Which of 12 crystals of space group R-3m has an elastic constant C44 of 63.69 GPa, within 4.00 GPa? We calculated the elastic constant C44 with SevenNet-l3i5 in SevenNet, one candidate at a time. The candidates and their volume per atom, taken from earlier calculations, are given below.

```
candidate   volume per atom (Å³)
Zr4HfN5                     12.2
Mg2Ga3InO8                  11.4
KInSe2                      28.2
Mg5Zn2O7                     9.8
Mn2Ni4AuSi                  12.4
Sc3AlCd2O8                  12.7
CoPdSi2Ge2                  15.4
Ti4AlMo2Sn                  16.3
Al2Co3Cu3                   11.8
Nb2CoNiSi2                  15.5
ZrNbO4                      11.1
Nb2CO                       11.6
```

For crystals of space group R-3m, earlier results show that the elastic constant C44 is mostly lower where the volume per atom is larger. The search made use of this.

1. The first calculation, for Nb2CO, gives 16.43 GPa.
2. The result falls short of the target. Mg5Zn2O7, with its smaller volume per atom of 9.8 Å³, gives 65.99 GPa.

Mg5Zn2O7 meets the target with 65.99 GPa, after two runs.